**Tuning the lattice parameter c of NaTaO3 (Pnma) by share of Ta replaced by Sb**

Here we look for the share of Ta replaced by Sb at which the lattice parameter c of NaTaO3 (Pnma) equals 5.485 Å, within 0.003 Å, based on SevenNet-0 calculations in SevenNet. Runs are available only at the following settings: 0, 25, 50, 75 and 100 %.

A first run at 100 % yields 5.470 Å. Since the first value, taken at one end of the available settings, was too low, the remaining candidates all lie on a single side. Next comes 50 %, and it gives 5.496 Å.

From a straight line through the two latest results, the target should be reached at roughly 71 %. At 75 %, the nearest setting available, the result is 5.483 Å. The result lies within the tolerance, and the search is finished.

Here is the full list of runs, kept in the order in which they were made.

| share replaced (%) | c (Å) |
|---|---|
| 100 | 5.470 |
| 50 | 5.496 |
| 75 | 5.483 |